Choosing the share of In replaced by Al that gives GaInAs2 (P-4m2) a wanted band gap

At which share of In replaced by Al does the band gap of GaInAs2 (P-4m2) come to 1.04 eV, within 0.05 eV? This is answered with calculations in GPAW 26.7.0 with local orbitals, using PBEsol. The only settings that can be computed are 0, 33.3, 66.7 and 100 %.

A first calculation at 0 % yields 0.00 eV. The first run was made at a setting at one end of the range, and its value was too low, so only settings on one side remain. The next run therefore uses 66.7 %, which gives 0.69 eV. The last step went the right way but not far enough. The next run is at 100 %, further on. It gives 1.06 eV. This value is close enough to 1.04 eV. The search ends after three runs. Exactly 1.04 eV would lie at about 98.2 %. This follows from interpolating between the runs.